The question is which of 12 crystals of space group P3m1 has a Debye temperature of 477 K, within 10 K. I calculated the Debye temperature with r2SCAN in the unnamed code, one candidate at a time. The table below lists the volume per atom of each candidate, as known from earlier calculations.

| candidate | volume per atom (Å³) |
|---|---|
| Zn4TeSe3 | 24.180 |
| NiCuRu | 12.039 |
| TaNbGe | 18.222 |
| HfWC | 13.997 |
| In2AsP | 27.088 |
| Mg3Te2Se | 31.163 |
| Zn3CdTe3Se | 28.674 |
| MgZnS2 | 21.129 |
| TaNbC | 13.964 |
| TiV2MoN4 | 9.185 |
| ZrCuN2 | 11.938 |
| TaNbSi | 17.634 |

Looking at earlier results for crystals of space group P3m1, those with a larger volume per atom tend to have a lower Debye temperature. I used that to pick candidates. The first candidate is HfWC, and its Debye temperature comes out at 407 K. The value falls short, so the search moves to a smaller volume per atom. ZrCuN2, with 11.938 Å³, comes out at 481 K. This crystal fits 477 K, which means the search is over after two runs.